**Matching a required bulk modulus within a set of crystals that contain aluminium**

From 11 crystals that contain aluminium, a crystal is to be identified whose bulk modulus is 143.74 GPa, within 4.00 GPa. The bulk modulus is obtained one candidate at a time from SevenNet-l3i5 calculations in SevenNet 0.13.0. Earlier calculations give the following values of formation energy for the candidates.

| candidate | structure | formation energy (eV/atom) |
|---|---|---|
| La2AlGaO6 | P4/mmm | −2.96 |
| Al2InAsP2 | P3m1 | −0.44 |
| Sc2ZnAl | P4/mmm | −0.45 |
| Y6ScAlN8 | C2/m | −1.58 |
| ScAlGaN3 | Cm | −1.14 |
| AlB6Sb7 | R3 | 0.34 |
| Al3Co2Cu3 | P-6m2 | −0.20 |
| Al5GaSbAs5 | Pm | −0.41 |
| AlGaSb2N4 | Pm | −0.18 |
| Al7As4P3 | C2 | −0.57 |
| Al2Co9Ge | P-3m1 | −0.19 |

The choice is guided by earlier results for crystals that contain aluminium: where the formation energy is higher, the bulk modulus mostly takes a smaller value.

The first candidate is Al5GaSbAs5, whose bulk modulus comes out as 60.53 GPa.

The result lies below the target. The next choice is therefore Y6ScAlN8, whose formation energy of −1.58 eV/atom is lower. Its result is 162.81 GPa.

The last two results, joined by a straight line, point to a formation energy of about −1.36 eV/atom. The nearest candidate left is ScAlGaN3 (−1.14 eV/atom), which gives 162.49 GPa.

As the value exceeds the target, the next candidate should have a higher formation energy. This is Al7As4P3, at −0.57 eV/atom, which gives 77.34 GPa.

The search therefore ends without a match. On the evidence of the results so far and the rule that guided the search, the wanted crystal should have a formation energy between −1.14 eV/atom and −0.57 eV/atom, yet none of the untried candidates falls within that interval. The closest value obtained was that of ScAlGaN3, at 162.49 GPa.